Question: at which biaxial strain in its plane does the ionisation energy of MnBi2Te4 (single layer) reach 4.888 eV, within 0.010 eV? We answer it with calculations using PBE in VASP. The available settings are 0, +1, +2 and +3 %. There are no runs at any other setting.

We start at 0 %. That gives 4.810 eV. We started at one end of the settings and landed too low. So the search continues on the only side left, with +1 %, giving 4.888 eV. That meets the target of 4.888 eV within the tolerance, which ends the search.